Which of 14 films that contain germanium has an ionisation energy of 3.91 eV within 0.20 eV? Ionisation energy is calculated one candidate at a time with PBE in VASP 6.6.1.

Below are the band gaps of all candidates, as calculated earlier.

```
candidate	crystal structure	film	band gap (eV)
Ge15As2N18(0001)	–	8 Å, As at the surface	0.916
SiGe(001)	Pmma	22.4 Å, H-capped	0.720
SiGeO4(001)	P2_1	7.1 Å	2.689
Si6GeC(11-20)	P3m1	3.7 Å	0.762
Ge4Se5S3(100)	C2	15.3 Å	1.403
GeO2(100)	Pbcn	4.4 Å	2.078
SiGe2Sn(001)	C2/m	14.2 Å, H-capped	0.419
SiGeSn2(110)	Imm2	8.3 Å, H-capped	1.079
GeSnS2(010)	Cm	4.0 Å	1.280
CaGaGeH(11-20)	P3m1	4.2 Å	0.556
Ge6Sb2N4O3(110)	–	9 Å, Sb at the surface	0.419
GeSn(110)	zinc blende	11.0 Å, H-capped	0.308
Ge2N2O(110)	–	9 Å, N at the surface	1.672
Mg4SiGe(11-20)	R-3m	9.0 Å	0.425
```

The search is guided by earlier results for films that contain germanium: where the band gap is larger, the ionisation energy is mostly higher as well. The first candidate, SiGeO4(001), gives 8.06 eV. The value is above the target, so the next candidate has a smaller band gap. This is Mg4SiGe(11-20) (0.425 eV), which gives 3.83 eV. Match found after two runs: this crystal meets 3.91 eV within tolerance.